Here's the question. At what biaxial strain in the (0001) plane does the density of Ta4VN5 (P-6m2) reach 13.09 g/cm³, within 0.04 g/cm³? We answer it with r2SCAN calculations in VASP 6.6.1. We can't pick any setting we like. We can run at -1.6, -0.8, 0, +0.8 and +1.6 %, and only there.

We start at 0 %. That gives 13.47 g/cm³. The last value was too high. We know stretching a crystal usually lowers its density. That tells us the side to search. +0.8 % is next, and it gives 13.29 g/cm³. Draw a straight line through the last two runs. It hits the target at about +1.69 %. The nearest setting we can use is +1.6 %. There we get 13.11 g/cm³. That is close enough to 13.09 g/cm³. The search is done after three runs.